The question here is at which biaxial strain in the (010) plane the volume per atom of WMoAs2P2 (Cm) reaches 16.11 Å³, within 0.02 Å³. I answered it with PET-OMat-S calculations in UPET. Only a fixed set of settings could be run, namely 0, +0.75, +1.5 and +2.25 %.

At 0 %, the first calculation yielded 15.97 Å³.
The last result was too low, and because stretching a crystal usually gives it more volume, the following run used +1.5 %. It returned 16.26 Å³.
From a straight line through the previous two runs, I estimated about +0.72 %. The nearest setting available was +0.75 %, where the value came out as 16.11 Å³.
The target is met at +0.75 %, with 16.11 Å³.